Ionisation energy as a selection criterion for films with (001) faces

The task is to find, among 13 films with (001) faces, one with an ionisation energy of 7.280 eV ± 0.200 eV. The candidates are calculated one after another with PBEsol in GPAW 26.7.0. Earlier calculations have already determined the band gap of each candidate. These values are listed here.

```
candidate      crystal structure                               film  band gap (eV)
GeO2(001)                 rutile                              5.8 Å           2.27
SrO(001)                       –            13 Å, Sr at the surface           2.59
BaS2(001)                   Cmcm                              6.0 Å           1.16
RbBSe3(001)               P2_1/c                              5.9 Å           1.62
Si3GeO8(001)                Immm                              9.1 Å           2.19
SiO2(001)               P4_12_12                             21.1 Å           3.88
KVSe2(001)                  C2/c                              7.8 Å           0.27
CaSO4(001)                  Cmcm                              7.0 Å           5.53
SiGe2Br(001)                   –  10 Å, H-capped, Br at the surface           0.64
TiMoN2O2(001)               C2/m                             18.9 Å           1.31
Pb2P2S7(001)                  C2                              7.3 Å           2.01
HfO2(001)                   Pbca                             15.1 Å           3.27
SiGe2H(001)                    –   10 Å, H-capped, H at the surface           0.88
```

The choice is guided by a trend seen in earlier results for films with (001) faces: where the band gap is larger, the ionisation energy is mostly higher.

The first candidate is SrO(001). Its ionisation energy comes out as 3.662 eV. A candidate with a larger band gap should bring the value up. The next one is CaSO4(001), whose band gap is 5.53 eV, and it gives 7.196 eV. This crystal is the one sought, and the search ends.